## Search over pressure for a wanted lattice parameter a of HgSn2Pb2Te5 (P4mm)

What pressure brings the lattice parameter a of HgSn2Pb2Te5 (P4mm) to 4.41 Å, within 0.01 Å? This was settled by calculations with r2SCAN, using VASP 6.6.1. No runs can be made at settings other than 0, 1, 2 and 4 GPa.

The search was started at 0 GPa, where 4.45 Å was obtained.

So far the value is too high. The next setting, 1 GPa, was picked on the side indicated by the fact that pressure usually shortens the lattice parameters, and it gave 4.41 Å.

The tolerance is met by this value, so the search was concluded.